At which biaxial strain in the (100) plane does the band gap of HfSiO4 (Cmmm) reach 3.569 eV, within 0.008 eV? This is answered by calculations with G0W0@PBE in VASP. The crystal structures were relaxed beforehand with PBE. The setting can take only the values -2.4, -1.2, 0, +1.2 and +2.4 %, and each run uses one of these.

We begin at 0 %, which yields 3.665 eV.

The target is lower than this. A second run, at -1.2 %, is needed to see in which direction to proceed, and it gives 3.619 eV.

From a linear estimate based on the last two runs, the target should be reached at roughly -2.5 %. The nearest available setting is -2.4 %, so the next run is made there. It gives 3.564 eV.

The target is reached within the tolerance after three runs, and the search ends here.